Which of the crystals that contain lead meets a target maximum zone-centre phonon frequency without LO shift

To find a maximum zone-centre phonon frequency without LO shift of 279.96 cm⁻¹, within 10.00 cm⁻¹, among 12 crystals that contain lead, we evaluate the candidates one at a time with PET-MAD-S 1.6 in UPET. Earlier calculations supply the mean nearest-neighbour distance for all candidates, and the table below lists them.

| candidate | structure | mean nearest-neighbour distance (Å) |
|---|---|---|
| SnPbBi2 | P-6m2 | 3.071 |
| Si5Ge2Pb5 | Pmm2 | 2.591 |
| MgPbF4 | Pmn2_1 | 2.108 |
| Ca2Sn3Pb3 | P-4m2 | 3.403 |
| CaZrGa2Pb2 | Amm2 | 2.888 |
| Sn2Pb3SeS4 | R3m | 2.961 |
| Ge3SnPb4 | R3m | 2.748 |
| Cd2SnPb2Te5 | R3m | 3.126 |
| SiGePb2 | C222 | 2.905 |
| Pb2BrClF2 | P4mm | 2.739 |
| Li4PbSe2I2 | P4/mmm | 2.685 |
| SnPbTeS | P4/mmm | 3.088 |

Among crystals that contain lead, a larger mean nearest-neighbour distance mostly goes with a lower maximum zone-centre phonon frequency without LO shift, as earlier results show. The search uses this to pick candidates.

For the first candidate, CaZrGa2Pb2, the calculation gives 202.20 cm⁻¹. The result falls short of the target. We turn to a crystal with a smaller mean nearest-neighbour distance, Li4PbSe2I2 with 2.685 Å, and obtain 416.66 cm⁻¹. The last two results, joined by a straight line, reach the target at a mean nearest-neighbour distance of about 2.814 Å. Next comes Ge3SnPb4, the closest left at 2.748 Å, which gives 205.77 cm⁻¹. The value lies below the target, and Pb2BrClF2, with a smaller mean nearest-neighbour distance of 2.739 Å, comes next. The calculation yields 280.09 cm⁻¹. This crystal fits the target of 279.96 cm⁻¹, and the search concludes after four runs in total.